Which of 9 crystals that contain carbon has a Fermi velocity of 8.12 ×10⁵ m/s, within 0.20 ×10⁵ m/s? Candidates are calculated one at a time, using AM05 in SIESTA. The geometries are PBE-relaxed.

Below, each candidate appears with its known mean atomic mass.

| candidate | structure | mean atomic mass (u) |
|---|---|---|
| VC | rock salt | 31.5 |
| V2C | CdI2 type | 38.0 |
| NbVCN | P3m1 | 42.5 |
| NbCrC2 | R-3m | 42.2 |
| NbSiC2 | R3m | 36.3 |
| VCrCN | R3m | 32.2 |
| TaC | rock salt | 96.5 |
| Zr2CN | P4/mmm | 52.1 |
| NbC | rock salt | 52.5 |

Earlier results for crystals that contain carbon show a trend. Those with a higher mean atomic mass mostly have a higher Fermi velocity. This guides the choice. The opening candidate, NbCrC2, yields 3.30 ×10⁵ m/s. The result is too low. Next is TaC, with a higher mean atomic mass (96.5 u). It gives 9.60 ×10⁵ m/s. The value lies above the target. A candidate with a lower mean atomic mass is needed. NbC, at 52.5 u, gives 8.09 ×10⁵ m/s. This is the crystal that was looked for. The search took three runs.